**Exercise: setting the band gap of AlBiS3 (R3c) by changing the pressure**

At which pressure does the band gap of AlBiS3 (R3c) reach 1.208 eV, within 0.005 eV? We answer this with PBEsol calculations in Quantum ESPRESSO. The available runs cover 0, 0.5, 1 and 1.5 GPa, and no other settings.

The calculation at 0 GPa comes out at 1.303 eV.

With 1 GPa, the next run gives 1.238 eV. This is the only direction left, because the first run used the last setting at one end of the range and its value was too high.

Drawing a straight line through the last two results, we expect the target at about 1.46 GPa. We run at the closest available setting, 1.5 GPa, and get 1.208 eV.

That is close enough to the target of 1.208 eV, and we stop after three runs.

Here are all of these runs together, in the order we carried them out.

\begin{tabular}{lr}
\hline
pressure (GPa) & band gap (eV) \\
\hline
0 & 1.303 \\
1 & 1.238 \\
1.5 & 1.208 \\
\hline
\end{tabular}